The aim is a density of 5.8 g/cm³ for GaInSe2 (R3m), within 0.1 g/cm³, by changing the pressure. Each setting was calculated with LDA, using CP2K. Since the calculations can only be done at 0, 2, 4 and 6 GPa, the question really comes down to which of these settings gets closest.

Starting at 0 GPa, the value is 5.5 g/cm³. The current result is too low, and pressure raises the density. Putting those two together, the next setting to try was 4 GPa. It gave 6.1 g/cm³. A straight line through the last two runs reaches the target at about 2.0 GPa. The nearest setting available is 2 GPa, which gives 5.8 g/cm³. This is close enough to the target of 5.8 g/cm³, and the search ends after three runs.